This search looked for the biaxial strain in the (001) plane that brought the band gap of Ta2O5 (C2/c) to 4.756 eV, with a tolerance of 0.004 eV, using HSE06 in the unnamed code. Before these calculations, the structures had been relaxed with r2SCAN. The set of settings at which runs could be made was restricted to -1.5, -1, -0.5 and 0 %.

Starting at 0 %, the calculated value was 4.727 eV.

A value that was too low came from the first run, which had used the setting at the end of the range. The search therefore continued with −0.5 % on the only side left, and this run gave 4.758 eV.

With the result within the tolerance around the target of 4.756 eV, the search was complete after two runs.

Interpolating between the runs, exactly 4.756 eV would have been reached at about −0.468 %.